Tuning the share of Cl replaced by I to reach a chosen lattice parameter a in BiSCl (Pnma)

Which share of Cl replaced by I brings the lattice parameter a of BiSCl (Pnma) to 8.420 Å? We accept anything within 0.010 Å. To find out, we run PBE+D3(BJ) in Quantum ESPRESSO. The catch is that runs exist for 0, 25, 50, 75 and 100 % and for nothing in between.

Start with 75 %. The value comes out at 8.384 Å. This falls short. One run cannot show the direction, so we check 100 %. It gives 8.451 Å. So no available setting meets the target of 8.420 Å. The neighbours 75 % and 100 % bracket it. Both results miss the tolerance. The nearer one is 100 %, giving 8.451 Å. A linear estimate puts the target at about 88 %.